The question here is which of the 12 crystals that contain tungsten comes to a formation energy of -2.0359 eV/atom, to within 0.0400 eV/atom. Calculations are done one candidate at a time, with r2SCAN+D3(BJ) in the unnamed plane-wave code.

Each candidate's mean atomic mass, known in advance, is as follows.

```
candidate         mean atomic mass (u)
TaWMoS6 (Cm)                     72.57
ReWTe2Se2 (P3m1)                130.53
WMoO4 (Cm)                       57.30
WTeSe (P-6m2)                   130.14
W2MoSi6 (C222)                   70.24
W2SeS3 (P3m1)                    90.47
WMo3S8 (Pmm2)                    60.68
WMoSe3S (Pmn2_1)                 91.46
NbW2C3 (P-3m1)                   82.77
WSiGe (Cmme)                     94.85
WSe2 (P6_3/mmc)                 113.93
W4Te3Se5 (Pm)                   126.08
```

The choice was guided by earlier results for crystals that contain tungsten: where the mean atomic mass is higher, the formation energy is mostly higher as well. The search begins with W4Te3Se5, whose formation energy comes out at -0.4000 eV/atom. With the result too high, the next choice is WMoO4, which has a lower mean atomic mass (57.30 u). The calculation gives -2.0522 eV/atom. The result lies within the tolerance, which makes this the crystal being looked for.